**Tuning the lattice parameter a of AlSiCN (P3m1) by share of Al replaced by In**

The question is which share of Al replaced by In gives AlSiCN (P3m1) a lattice parameter a of 3.25 Å, allowing 0.01 Å. It is settled by PBE0 calculations in VASP. Runs exist for 0, 33.3, 66.7 and 100 % only.

At 0 %, the starting point, the result is 3.08 Å. Too low a value at the very first setting, which lies at one end of the range, leaves settings on one side only. Of these, 33.3 % is tried next and gives 3.14 Å.

Drawing a straight line through the two latest results puts the target near 94 %. At 100 %, the nearest setting, the result is 3.25 Å. Here the result is close enough to 3.25 Å to fall within the tolerance, which ends the search.